To find the pressure at which LuNbO4 (P-4m2) attains a mean nearest-neighbour distance of 2.057 Å, within 0.001 Å, we performed a series of PBEsol calculations with the unnamed plane-wave code. Since runs are possible only at 0, 5, 10 and 20 GPa, the answer is restricted to these values.

At 0 GPa, the initial run gives 2.062 Å. It is known that pressure usually brings the atoms closer together. As the current result was too high, this pointed to 10 GPa as the next setting, and the run there gave 2.054 Å. From a linear estimate through the previous two runs, the target should lie at about 6.2 GPa. The closest setting that can be used is 5 GPa, and it gives 2.058 Å. This is close enough to the target of 2.057 Å to fall within the tolerance, which ended the search.

The following table reports each of these runs in turn, following the order in which they were performed.

| pressure (GPa) | mean nearest-neighbour distance (Å) |
|---|---|
| 0 | 2.062 |
| 10 | 2.054 |
| 5 | 2.058 |